**Matching a required density within crystals that contain lutetium**

The task is to find, among 14 crystals that contain lutetium, one whose density equals 5.886 g/cm³ within 0.200 g/cm³. Each candidate is calculated in turn with CP2K at the PBE+D3(BJ) level. For each candidate, the mean atomic mass is available in advance, as shown below.

| candidate | structure | mean atomic mass (u) |
|---|---|---|
| LuAgSeS | I4_1md | 98 |
| LuS | rock salt | 104 |
| CsLuS2O8 | C2/m | 42 |
| LaLuO3 | P3m1 | 72 |
| LuAl2GaO6 | R3 | 39 |
| LuCuSeS | I4_1md | 87 |
| Lu4MgHgS8 | F-43m | 84 |
| Lu2AlGaO6 | C2/m | 54 |
| CsLuC2O6 | C2/c | 43 |
| Lu2SeS | P4/mmm | 115 |
| RbLuSe2 | R-3m | 105 |
| NaLuBiI | P4/mmm | 133 |
| Lu2MgS4 | spinel | 72 |
| KLuSn2O6 | P4/mmm | 55 |

The choice is guided by earlier results for crystals that contain lutetium, in which the density is mostly higher where the mean atomic mass is higher.

A first calculation is made for CsLuS2O8, giving 3.772 g/cm³.

The value falls short of the target. Next, Lu4MgHgS8 is chosen for its higher mean atomic mass (84 u), and 5.944 g/cm³ is obtained.

The search is ended here, since this crystal is the one sought. It was found after two runs.